Question: which biaxial strain in the (0001) plane gives Zn2SeS (P3m1) a volume per atom of 21.86 Å³, within 0.04 Å³? It is answered by runs with Stillinger-Weber in LAMMPS 22 Jul 2025. Results can be obtained for 0, +1, +2 and +3 %, and for no other settings.

To begin, 0 % is tried, giving 21.36 Å³. Next step: +1 %, chosen because the value is too low and stretching a crystal usually gives it more volume. This run gives 21.61 Å³.

From the last two runs, a linear estimate gives about +2.0 %. Of the settings available, +2 % is nearest: 21.85 Å³. Here the result meets the target of 21.86 Å³ within the tolerance, and the search is finished.

All runs described above are listed below in the order in which they were made.

| strain (%) | volume per atom (Å³) |
|---|---|
| 0 | 21.36 |
| 1 | 21.61 |
| 2 | 21.85 |